Which of 9 crystals that contain zirconium has a transverse speed of sound of 5.0 km/s, to within 0.1 km/s? We calculate the transverse speed of sound for one candidate at a time, using PET-MAD-S 1.6 in UPET.

The mean atomic mass is already known for every candidate and is listed in the table below.

```
candidate,structure,mean atomic mass (u)
ZrHf5C2N4,C2/m,88.6
Zr4GeBi7,Pm,158.4
ZrHf2W3N6,P3,90.3
LaZr3Si4,Pm,65.6
ZrTi4N5,C2/m,35.3
ZrHfAl4,F-43m,62.9
Zr3Hf3TiN7,I4mm,68.2
ZrZnCu2Se3S,P1,69.1
Zr2HfMoF12,R-3m,42.8
```

Earlier results for crystals that contain zirconium show that mean atomic mass and transverse speed of sound mostly move in opposite directions, so that a higher mean atomic mass tends to go with a smaller value of transverse speed of sound. We use this to guide the choice among the candidates.

We start with ZrZnCu2Se3S, for which the calculation gives 1.8 km/s. Since the result is too low, we choose Zr2HfMoF12, whose mean atomic mass of 42.8 u is lower. The calculation gives 2.8 km/s. We are below the target and therefore move to a lower mean atomic mass. For ZrTi4N5, at 35.3 u, we find 5.0 km/s. We have therefore found the crystal we were looking for, after three runs in total.